# Search among crystals that contain tungsten for a target density of states near the Fermi level

We search 10 crystals that contain tungsten for a density of states near the Fermi level of 0.65 states/eV per atom, within 0.03 states/eV per atom. Each candidate is calculated in turn with LDA in the unnamed plane-wave code.

The following table gives the mean nearest-neighbour distance of every candidate. The values come from earlier calculations.

```
candidate  structure  mean nearest-neighbour distance (Å)
WMoSi4          Cmmm                                2.574
HfWC2           R-3m                                2.196
VWCN          Pmn2_1                                2.107
SrNiWAs2       I-4m2                                2.582
ReWS4          P-6m2                                2.382
TiAl4W          Amm2                                2.646
Ta2W       CdI2 type                                2.760
WMo             Cmme                                2.700
TiW             Cmmm                                2.679
AgW3            P2/m                                2.650
```

Among crystals that contain tungsten, earlier results link a larger mean nearest-neighbour distance to a higher density of states near the Fermi level in most cases. We use this to choose. A first calculation on TiAl4W gives 0.60 states/eV per atom. To bring the value up, a crystal with a larger mean nearest-neighbour distance is chosen. This is TiW (2.679 Å), which gives 1.30 states/eV per atom. To bring the value down, a crystal with a smaller mean nearest-neighbour distance is chosen. This is AgW3 (2.650 Å), which gives 0.65 states/eV per atom. This meets the target of 0.65 states/eV per atom. The search ends here.